Here's the question. At what biaxial strain in the (0001) plane does the in-plane stress of GaN (wurtzite) reach 3.81 GPa, within 0.70 GPa? We answer it with r2SCAN calculations in GPAW 26.7.0. We can't pick any setting we like. We can run at -1.5, -0.75, +0.75 and +1.5 %, and only there.

The first run is at -0.75 %, and it gives -3.52 GPa. Our value is too low. Because more stretching needs more tensile stress, the next step is +0.75 %. It gives 3.40 GPa. That is close enough to 3.81 GPa. The search is done after two runs.